**Finding the share of Ga replaced by Al that gives GaN (zinc blende) the wanted mean nearest-neighbour distance**

This part looks for the share of Ga replaced by Al that gives GaN (zinc blende) a mean nearest-neighbour distance of 1.908 Å, within 0.002 Å. All runs use PET-OMAD-S in UPET 0.3.1. We can only run the calculation at 0, 25, 50, 75 and 100 %.

At 75 %, the first run gives 1.903 Å.
That is too low, and one run does not tell us which way to go, so we try a second run at 50 %. It gives 1.909 Å.
That is within the tolerance, so the search stops here.
To hit 1.908 Å exactly, interpolation between the runs points to about 54.2 %.